We look for the biaxial strain in its plane that brings the film height of Ga3TeSeS (single layer) to 5.05 Å within 0.01 Å, using LDA in GPAW 26.7.0. The set of possible settings consists of 0, +0.75, +1.5 and +3 % and nothing in between.

We start at 0 % and obtain 5.17 Å. The run at the extreme setting returns a value above the target. This leaves settings on one side only, and the next candidate there is +0.75 %. It yields 5.14 Å. The linear estimate from the last two runs points to about +3.00 %. We run at +3 %, the closest available setting, and obtain 5.05 Å. With this run the target 5.05 Å is met within the tolerance. The search is complete after three runs.